The aim is to find the pressure giving TaPtS4 (P2/m) a lattice parameter a of 5.1713 Å, accurate to 0.0100 Å. Each run is an LDA calculation in SIESTA 5.4.2. The set of possible runs is fixed: 0, 1, 2 and 3 GPa.

Starting at 0 GPa, the result is 5.3758 Å. The current value is too high. It is known that pressure usually shortens the lattice parameters, so 2 GPa is the sensible next step. The run at 2 GPa gives 5.2240 Å. Drawing a straight line through the last two results puts the target at roughly 2.7 GPa. We therefore run at 3 GPa, the closest setting available, and get 5.1752 Å. That is close enough to the target of 5.1713 Å, and the search stops after three runs.